Finding the biaxial strain in the (001) plane that gives RuSb2 (Pnnm) a chosen maximum zone-centre phonon frequency without LO shift

Calculations with vdW-DF-C09 in SIESTA are used to find the biaxial strain in the (001) plane at which RuSb2 (Pnnm) has a maximum zone-centre phonon frequency without LO shift of 235 cm⁻¹. A deviation of up to 2 cm⁻¹ is accepted. A run can be set up at -2.4, -1.2, 0, +1.2 and +2.4 %, but not at any other setting.

The search starts at 0 %. The result is 247 cm⁻¹. The value is too high. With only one run the direction is unknown, so the next run is at +1.2 %. It gives 236 cm⁻¹. This is within the tolerance. The search is complete.